To determine the pressure that gives FePt (P4/mmm) a basal-plane product of resistivity and mean free path of 6.776 ×10⁻¹⁶ Ω m² (within 0.007 ×10⁻¹⁶ Ω m²), I performed calculations with PBE in VASP. Calculations are available only at the following settings: 0, 5, 10 and 20 GPa.

A first calculation at 0 GPa yields 6.885 ×10⁻¹⁶ Ω m². I began at one end of the range of settings, and the result there was too high. All remaining candidates lie on the opposite side, so the second run uses 5 GPa. It gives 6.820 ×10⁻¹⁶ Ω m². A straight line through the last two runs reaches the target at about 8.4 GPa. The nearest available setting is 10 GPa, and there I obtain 6.780 ×10⁻¹⁶ Ω m². This meets the target of 6.776 ×10⁻¹⁶ Ω m² within the tolerance, which concludes the search.